### Determination of the pressure at which Bi2TeO6 (Cmce) attains a target mean nearest-neighbour distance

The question addressed here was at which pressure the mean nearest-neighbour distance of Bi2TeO6 (Cmce) would equal 2.045 Å to within 0.001 Å. It was answered with r2SCAN calculations in VASP 6.6.1. The grid of settings comprised 0, 3, 6 and 9 GPa only.

At 0 GPa, the initial calculation yielded 2.058 Å. Because pressure usually brings the atoms closer together, and the result up to that point was too high, 3 GPa was chosen next. It gave 2.054 Å. From the last two points, a linear estimate put the target at roughly 9.7 GPa. The closest setting, 9 GPa, was used next and gave 2.045 Å. This was within the tolerance, and the search ended.